At which biaxial strain in the (001) plane does the volume per atom of AlGaInP3 (Imm2) reach 22.445 Å³, within 0.030 Å³? I answer this with PET-OMAD-S calculations in UPET. Runs are available at 0, +1, +2 and +3 % and at no other setting.

Starting at +1 %, I obtain 22.088 Å³. With the value too low, I look at what we know: stretching a crystal usually gives it more volume. This points me to +2 %, and that run gives 22.285 Å³. Drawing a straight line through the last two results, I expect the target near +2.8 %. I run the closest available setting, +3 %, and get 22.458 Å³. That is close enough to 22.445 Å³, and the search ends.